For ScGaIn2O6 (R3) I wanted the biaxial strain in the (0001) plane at which the density reaches 5.862 g/cm³, within 0.020 g/cm³. I searched for it with PBE calculations in VASP. The settings are limited to -3, -1.5, 0, +1.5 and +3 %, so any run has to use one of them.

At 0 %, the first run gave 6.062 g/cm³.

At this point the result was too high. It is known that stretching a crystal usually lowers its density, and that told me which side to search on. The next setting was +3 %, with a result of 5.864 g/cm³.

Since this lies within the tolerance, no further runs were needed. The search took two runs in total.